The question now is which of 16 films that contain gallium has an ionisation energy of 6.106 eV, to within 0.050 eV. I calculate the ionisation energy with RPBE in SIESTA, one candidate at a time. The crystal structures had been relaxed beforehand with a different method, PBE. Here is the band gap of each candidate, as found in earlier calculations.

| candidate | crystal structure | film | band gap (eV) |
|---|---|---|---|
| Ga2InAs3(100) | I-4m2 | 6.2 Å | 0.39 |
| Ga2In3As2P3(100) | Imm2 | 8.3 Å | 1.25 |
| Al4GaAs5(100) | Imm2 | 4.1 Å | 2.02 |
| Ga2O3(11-20) | R-3 | 5.1 Å | 2.18 |
| AlGaS3(100) | C2/m | 15.1 Å | 1.65 |
| ScAl3Ga2N6(010) | C2/m | 8.9 Å | 0.29 |
| GaCuSe2(110) | I-42d | 6.0 Å | 0.86 |
| GaAlP2(11-20) | R3m | 5.8 Å | 0.55 |
| AlGa4P5(100) | I-4m2 | 5.8 Å | 0.55 |
| GaInN2(110) | I-42d | 5.1 Å | 0.71 |
| Ga2AsP(11-20) | R3m | 8.0 Å | 1.29 |
| GaCuTeSe(010) | Cc | 12.5 Å | 0.99 |
| AlGaPN(11-20) | P3m1 | 10.6 Å | 0.52 |
| Ga3As2N(100) | I-4m2 | 3.8 Å | 0.35 |
| LaGaO3(11-20) | R-3c | 5.6 Å | 2.99 |
| GaAs(11-20) | wurtzite | 12.2 Å | 1.21 |

Earlier results tell me that, for films that contain gallium, the ionisation energy mostly follows the band gap. This guides which candidate I try next.

The first candidate is Ga2O3(11-20). It gives 6.957 eV.

Too high, then. I move to GaAs(11-20), whose band gap is smaller at 1.21 eV, and get 4.835 eV.

Drawing a straight line through the two latest points, I expect the target at a band gap of about 1.79 eV. I take AlGaS3(100), at 1.65 eV, the nearest one left, and obtain 6.076 eV.

This is near enough to 6.106 eV, and I take this crystal as the one sought.